### Biaxial strain in the (010) plane required for a target mean nearest-neighbour distance in Si3Ge2 (Cm)

The aim is the biaxial strain in the (010) plane at which Si3Ge2 (Cm) has a mean nearest-neighbour distance of 2.344 Å, within 0.002 Å. Runs with Tersoff in LAMMPS 22 Jul 2025 are used to find it. Runs are available only at -3, -2, -1 and 0 %.

The run at 0 % comes first and gives 2.372 Å.
It is known that stretching a crystal usually moves its atoms apart. The value so far being too high, -1 % was chosen next and gave 2.358 Å.
A linear estimate points to roughly -2.0 %, so the next run is at the nearest setting, -2 %. It gives 2.344 Å.
This lies within the tolerance of the target, so the search ends.